Target volume per atom for ZrHfSe4 (C2/m): search over biaxial strain in the (100) plane

This search targets a volume per atom of 24.490 Å³, within 0.030 Å³, for ZrHfSe4 (C2/m), varying the biaxial strain in the (100) plane. All runs use PET-OMat-S+D3(BJ) in UPET. Runs can be performed at 0, +0.5, +1 and +1.5 %, and at no other setting.

Starting at +1.5 %, the calculation returns 24.867 Å³. It is known that stretching a crystal usually gives it more volume. As the value was too high, the search moved to +1 %, and the result was 24.685 Å³. From a straight line through the two latest runs, the target lies at about +0.46 %. The nearest setting available is +0.5 %. It gives 24.501 Å³. This lies within the tolerance of the target value, and the search ends here.